# Searching crystals of four elements for a given longitudinal speed of sound

The question is which of these 11 crystals of four elements has a longitudinal speed of sound of 5.1 km/s, within 0.1 km/s. The longitudinal speed of sound is calculated with SevenNet-l3i5 in SevenNet 0.13.0, one candidate at a time.

Every candidate has a known mean atomic mass, shown in the following table.

\begin{tabular}{lr}
\hline
candidate & mean atomic mass (u) \\
\hline
LuAl2GaO6 (R3) & 39 \\
MgZnCdS3 (P3m1) & 50 \\
Li2Al3CuO6 (C2/m) & 21 \\
CaLaAlO4 (I4mm) & 39 \\
GaInCd2O5 (P6\_3/mmc) & 54 \\
MnCoNi2B4 (Pm) & 34 \\
KScSn2O6 (Amm2) & 42 \\
YCd4BiO4 (P4/mmm) & 81 \\
LuYTa2O8 (C2) & 63 \\
Ba3PbS2O10 (Cm) & 53 \\
LaYBe2O5 (Cc) & 36 \\
\hline
\end{tabular}

In earlier results for crystals of four elements, the mean atomic mass and the longitudinal speed of sound mostly move in opposite directions. A higher mean atomic mass therefore points to a lower longitudinal speed of sound, and that guides the choice. For LuAl2GaO6, the first candidate, the result is 6.8 km/s. That is too high, so the next pick has a higher mean atomic mass: GaInCd2O5, with 54 u. It gives 5.1 km/s. That is within the tolerance, so this crystal is the one being looked for.